### Which of the crystals of space group P422 has the formation energy we want

Here there are 9 crystals of space group P422, and the goal is the one whose formation energy comes to −0.24 eV/atom, within 0.01 eV/atom. Each candidate is calculated separately with PBE, using CP2K 2026.2. To start with, this is the volume per atom of each candidate from earlier calculations:

| candidate | volume per atom (Å³) |
|---|---|
| ZrWTe8 | 31.4 |
| NbSbTe8 | 35.8 |
| Al8Cu2PtIr | 15.6 |
| TaSbS8 | 22.2 |
| NiPtRh2Pb8 | 23.4 |
| TaWTe8 | 31.0 |
| TaWSe8 | 23.3 |
| TaWS8 | 18.8 |
| ZrHfNb2O8 | 11.2 |

We lean on earlier results for crystals of space group P422 here, which show that those with a larger volume per atom mostly also have a higher formation energy.

The first candidate is NbSbTe8, with a formation energy of −0.05 eV/atom. We're above the target, so we pick ZrWTe8, whose volume per atom of 31.4 Å³ is smaller. That gives −0.24 eV/atom. This is the one we wanted, and the search ends after two runs.